Among 13 crystals that contain yttrium, one is sought whose effective electron mass is 0.288 mₑ, within 0.010 mₑ. Each candidate is calculated in turn, using PBE in FLEUR. The geometry of each crystal was relaxed beforehand, using PBEsol.

The table below lists the band gap of each candidate. These values come from earlier calculations.

\begin{tabular}{lrr}
\hline
candidate & structure & band gap (eV) \\
\hline
YAlGa2N4 & Pm & 1.364 \\
Y2ScInN4 & P2/m & 0.788 \\
YHF2 & P4/mmm & 4.078 \\
YSc2InN4 & P4mm & 0.401 \\
YScGaN3 & P3m1 & 0.802 \\
YAlO3 & P3m1 & 2.951 \\
YGaP2 & P3m1 & 0.798 \\
YAlO3 & R32 & 4.258 \\
YSc2AlN4 & I4/mmm & 0.371 \\
YAlO3 & P6\_3/mmc & 3.728 \\
Y2Al5InN8 & R-3m & 0.848 \\
YNbPb2O6 & Fm-3m & 2.316 \\
YSc2Al3N6 & C2/m & 0.712 \\
\hline
\end{tabular}

Among crystals that contain yttrium, the band gap and the effective electron mass mostly rise together. So a larger band gap points to a larger effective electron mass. This guides the next choice. The search begins with YSc2Al3N6, which gives 0.245 mₑ. This is too low. So the next candidate should have a larger band gap. It is Y2Al5InN8, with a band gap of 0.848 eV. It gives 0.434 mₑ. The value is too high. So the search moves to a smaller band gap. The next candidate is Y2ScInN4 (0.788 eV), which gives 0.279 mₑ. That matches the target. No further crystal needs to be checked.